This search asks which share of S replaced by As gives KCrP2S7 (C2) a maximum gap near the Fermi level of 0.796 eV, to within 0.001 eV. Each step is a PBE calculation in VASP 6.6.1. Only the settings 0, 4.76, 7.14 and 14.29 % are available for calculation.

We start at 14.29 % and obtain 0.744 eV. No setting lies past the first one, and that first run gives a value that is too low. The search therefore turns to the remaining side and tries 4.76 %, which produces 0.799 eV.

The target lies between the results at 4.76 % and 14.29 %, so we try 7.14 % in between. It gives 0.796 eV. That is within the tolerance, so the search stops here.

The following table collects each calculation from the text, in the sequence in which it ran.

```
share replaced (%)	max. gap near the Fermi level (eV)
14.29	0.744
4.76	0.799
7.14	0.796
```